At which biaxial strain in the (001) plane does the volume per atom of SiGe5N8 (I-4) come to 10.80 Å³, within 0.02 Å³? This is determined here by calculations with PET-MAD-S 1.6, carried out in UPET. Only the settings -2.4, -1.2, 0, +1.2 and +2.4 % were available for the runs.

The search begins at 0 %, with a result of 10.93 Å³. At this point the result is too high. It is known that stretching a crystal usually gives it more volume. This points the search toward -1.2 %, where the value is 10.81 Å³. This meets the target of 10.80 Å³ within the tolerance, so the search stops after two runs.